### Search among crystals that contain cadmium for a target volume per atom

This search looked among 10 crystals that contain cadmium for one with a volume per atom of 19.8 Å³, within 0.5 Å³. Candidates were calculated one after another using PET-OMat-S in UPET 0.3.1.

The following table lists the mean atomic mass of each candidate, which was known before any calculation.

```
candidate           mean atomic mass (u)
CdSnSeS (R3m)                       85.5
LiCd (WC type)                      59.7
Cd3Te2Se (C222)                    111.9
ZnCdTeSe (Pmm2)                     96.1
MgCd3Se2S2 (Cm)                     72.9
ZnCdTe2 (P-4m2)                    108.2
CrCdTe2 (R3m)                      104.9
Cd5TeSe2S2 (R-3m)                   91.2
Cd3Ni (Cu3Au type)                  99.0
Cd8Te3SeS4 (P3m1)                   93.1
```

In earlier results for crystals that contain cadmium, those with a higher mean atomic mass mostly also had a larger volume per atom, and this trend guided the search.

1. The first calculation, for MgCd3Se2S2, gave a volume per atom of 27.2 Å³.
2. Since the value was too high, LiCd was calculated next, as its mean atomic mass of 59.7 u was lower. The result was 20.1 Å³.

The value was within the tolerance, so this crystal was taken as the result of the search.